# Mg2ZnGe3S6 (P2/m): reaching a target volume per atom by varying the pressure

Question: at which pressure does the volume per atom of Mg2ZnGe3S6 (P2/m) reach 17.7 Å³, within 0.1 Å³? Calculations with PBEsol in VASP 6.6.1 answer it. Runs are available only at 0, 3, 6 and 9 GPa.

The search starts at 0 GPa. The result is 17.9 Å³. Current value: too high. It is known that pressure lowers the volume per atom. That points to 3 GPa, which gives 17.3 Å³. Result: no setting found. The target, 17.7 Å³, sits between the values for the neighbouring settings 0 GPa and 3 GPa. 0 GPa is nearest with 17.9 Å³. A linear estimate places 17.7 Å³ at about 1.0 GPa.